Among 11 crystals that contain tin, which has a band gap of 1.61 eV, within 0.06 eV? We calculate the band gap for one candidate after another with vdW-DF-C09 in SIESTA.

The mean nearest-neighbour distance of each candidate is known from earlier calculations and is listed below.

| candidate | mean nearest-neighbour distance (Å) |
|---|---|
| AuSn4 (Ccce) | 2.891 |
| Sn5C3 (P-43m) | 2.346 |
| ZrHf2SnO8 (P1) | 2.052 |
| SnPbO3 (cubic perovskite) | 2.229 |
| ZrSnSe4 (P2/m) | 2.709 |
| GeSnO4 (Cmmm) | 1.950 |
| Ge5Sn3 (R3m) | 2.580 |
| SnO2 (fluorite) | 2.225 |
| SrSnO3 (cubic perovskite) | 2.217 |
| Li3SnC2 (Imm2) | 1.955 |
| SnSiO4 (Pmn2_1) | 1.872 |

The choice is guided by a trend seen in earlier results for crystals that contain tin: a larger mean nearest-neighbour distance mostly comes with a smaller band gap.

The first candidate is GeSnO4. Its band gap comes out as 0.27 eV. This is too low, so a crystal with a smaller mean nearest-neighbour distance is tried next: SnSiO4, whose mean nearest-neighbour distance is 1.872 Å. It gives 1.62 eV. The condition is satisfied, and the search is complete after two runs.